Which of 11 crystals of space group I-42d that contain oxygen has a Young's modulus of 50 GPa, within 4 GPa? The Young's modulus is calculated for one candidate at a time with MACE-MPA-0 in MACE 0.3.16. Known from earlier work, the volume per atom of each candidate is shown below.

| candidate | volume per atom (Å³) |
|---|---|
| Mg2GeO4 | 12.60 |
| Zn2GeO4 | 12.65 |
| BeCuO2 | 8.99 |
| Y2AsPO8 | 26.61 |
| SnO2 | 22.94 |
| SiO2 | 15.80 |
| Cd2GeO4 | 15.07 |
| GaAgO2 | 14.22 |
| Al2CO | 11.48 |
| TaNbGa2O8 | 12.62 |
| GeO2 | 17.10 |

Earlier results for crystals of space group I-42d that contain oxygen show that those with a larger volume per atom mostly have a lower Young's modulus. This guides the choice among the candidates. First comes Y2AsPO8, whose Young's modulus is 39 GPa. Since the value falls short of the target, SnO2 follows, with a smaller volume per atom of 22.94 Å³. It yields 25 GPa. The calculation for SnO2 moved away from the target. The volume per atom is therefore not the only guide, but the search goes on. Since the value falls short of the target, GeO2 follows, with a smaller volume per atom of 17.10 Å³. It yields 47 GPa. Its value matches the target of 50 GPa within the tolerance, so this is the crystal the search looked for.